**Finding the pressure that gives LaI3 (Cmcm) a target width of the top valence band**

Using PBE+D3(BJ) in the unnamed plane-wave code, we looked for the pressure at which the width of the top valence band of LaI3 (Cmcm) equals 1.12 eV to within 0.03 eV. The settings open to us are 0, 0.9, 2.1, 4.5, 9 and 15 GPa, and no runs are possible in between.

The search begins at 2.1 GPa, where the value is 1.01 eV. That is below the target. To see which way the value moves, we also ran at 0.9 GPa and obtained 0.94 eV.

A straight line through the last two runs reaches the target at about 3.99 GPa. The nearest available setting is 4.5 GPa, and it gives 1.12 eV. With that, the result sits within the tolerance of the target, and the search closes after three runs.